At what biaxial strain in the (001) plane does W3MoO12 (P4) reach a mean nearest-neighbour distance of 1.8188 Å, to within 0.0006 Å? To find out, we run PBE calculations in the unnamed code at several settings. You can choose from -1.5, -0.75, 0, +0.75 and +1.5 %. Other settings cannot be run.

Our first setting is +1.5 %, which gives 1.8303 Å. So far the value is too high, and stretching a crystal usually moves its atoms apart. That points to +0.75 % as the next setting, and it gives 1.8241 Å. Drawing a straight line through the last two points puts the target near +0.11 %. We run at 0 %, the closest setting we can use, and get 1.8227 Å. A linear estimate from the last two runs suggests −2.09 %. The nearest setting on offer is −1.5 %, and it gives 1.8185 Å. This is within the tolerance of the target, so the search stops here.